The pressure at which the volume per atom of MgZnO2 (P-4m2) reaches 11.5 Å³, within 0.1 Å³, is sought by calculations with rigid-ion Morse in LAMMPS. Runs are possible only at the following settings: 0, 5, 10 and 15 GPa.

The search is started at 0 GPa, where 11.9 Å³ is obtained. The value obtained so far is too high. Since pressure lowers the volume per atom, 5 GPa was run next, and 11.5 Å³ was obtained. This lies within the tolerance of the target, and the search is stopped here.